We search for the pressure that sets the minimum direct gap of PtS (P4_2/mmc) to 0.468 eV within 0.010 eV. Each run uses PBE in FLEUR MaX-R8.1. All structures had been relaxed with r2SCAN before these calculations. Calculations are available only at 0, 4, 8 and 16 GPa.

Our first run uses 16 GPa and returns 0.671 eV.

The opening run, at an extreme setting, returns too high a value. This leaves settings on one side only. With 8 GPa, the result is 0.597 eV.

The last step approached the target without reaching it. We push on to 4 GPa and obtain 0.537 eV.

A straight line through the last two runs reaches the target near -0.6 GPa. The nearest available setting is 0 GPa. It gives 0.466 eV.

It matches 0.468 eV within the tolerance. The search ends after four runs.